The question addressed here is at which pressure the lattice parameter c of LaHf3Bi5 (P-62m) reaches 4.5769 Å, within 0.0200 Å. It is answered by PET-OMat-S calculations in UPET. Within the present scheme, calculations are possible exclusively at 0, 1.5, 3 and 4.5 GPa.

Starting at 4.5 GPa, the calculation returns 4.2141 Å. The current value is too low. It is known that pressure usually shortens the lattice parameters. The search therefore moves to 1.5 GPa, which yields 4.4534 Å.

A linear estimate from the last two runs gives about 0.0 GPa. Since 0 GPa is the nearest available setting, it is used next, yielding 4.5654 Å. The target, 4.5769 Å, is thus reached within the tolerance after three runs.

The runs described above are listed below in the order in which they were performed.

| pressure (GPa) | c (Å) |
|---|---|
| 4.5 | 4.2141 |
| 1.5 | 4.4534 |
| 0 | 4.5654 |